The search covers 11 crystals of three elements, and ends when a candidate with a maximum zone-centre phonon frequency without LO shift of 714.09 cm⁻¹, within 20.00 cm⁻¹, is found. Each PBE calculation is done in VASP. The volume per atom of each candidate, known from earlier calculations, is listed below.

```
candidate,structure,volume per atom (Å³)
SrCaF4,R-3m,15.349
Li8PbO6,R-3,9.530
Ga2BAs3,P3m1,20.409
TaNbC2,P-4m2,14.129
GePbC2,P-4m2,15.544
Al3NiAg2,P4/mmm,15.097
Rb2SnCl6,Fm-3m,31.453
GaBSb2,P3m1,23.821
In2TeC,R3m,25.691
Mg2GeO4,P-3m1,11.365
Cu2AgSn,P-6m2,18.438
```

Candidates are picked using a trend seen in earlier results for crystals of three elements, where a larger volume per atom mostly goes with a lower maximum zone-centre phonon frequency without LO shift.

1. The first calculation, for GePbC2, gives a maximum zone-centre phonon frequency without LO shift of 614.90 cm⁻¹.
2. The result falls short of the target, so a crystal with a smaller volume per atom is needed. Mg2GeO4, with 11.365 Å³, gives 748.44 cm⁻¹.
3. On a linear estimate, the target corresponds to a volume per atom near 12.440 Å³. Among the remaining crystals TaNbC2 is closest, at 14.129 Å³, and its result is 702.57 cm⁻¹.

This crystal is therefore the one that was looked for, and no further candidates need checking.